At which strain along [0001] under uniaxial stress does Co6Cu5Ru3 (P3m1) have a density of 10.02 g/cm³, within 0.01 g/cm³? Calculations with PBEsol in VASP 6.6.1 provide the answer. We cannot choose the setting freely, because runs are possible only at -1, -0.5, 0, +0.5 and +1 %.

Our first run is at -1 %. It gives 10.10 g/cm³.
Our current result is too high. We know from physics that stretching a crystal usually lowers its density. This points to 0 % as the next setting, and the calculation gives 10.05 g/cm³.
A linear estimate based on the last two runs places the target at roughly +0.60 %. At +0.5 %, the closest setting we can use, the result is 10.02 g/cm³.
The result therefore meets the target of 10.02 g/cm³ within the tolerance, and we end the search.